# Finding the share of Ga replaced by Al that gives Ga2AsP (P3m1) the wanted mean nearest-neighbour distance

At which share of Ga replaced by Al does Ga2AsP (P3m1) have a mean nearest-neighbour distance of 2.408 Å? We accept a deviation of 0.003 Å. The calculations use GFN1-xTB in tblite. Pick the setting from this list: 0, 33.3, 50, 83.3 and 100 %. Other values cannot be run.

First we calculate at 100 %. This gives 2.388 Å. The first run used the setting at one end of the range, and its value is too low. Only settings on one side are left. The next run uses 50 %. It gives 2.401 Å. From the last two runs, a straight line points to about 23 %. We use 33.3 %, the nearest available setting. The result is 2.408 Å. This is close enough to 2.408 Å. We stop after three runs.